**How the mean nearest-neighbour distance of Sr3V2O8 (R-3m) depends on strain along [0001] under uniaxial stress: status of the search**

This part concerns Sr3V2O8 (R-3m). Using MACE-MPA-0 calculations in MACE 0.3.16, I search for the strain along [0001] under uniaxial stress at which its mean nearest-neighbour distance is 1.925 Å, give or take 0.001 Å. My runs are restricted to -1.2, 0, +1.2 and +2.4 %.

At 0 % I get 1.912 Å.

The value so far was too low. Since stretching a crystal usually moves its atoms apart, I moved to +1.2 %, on the side this points to, and obtained 1.918 Å.

The linear estimate from the last two runs is about +2.6 %. At +2.4 %, the nearest setting I can use, the result is 1.925 Å.

This is within the tolerance, so I stopped the search after three runs.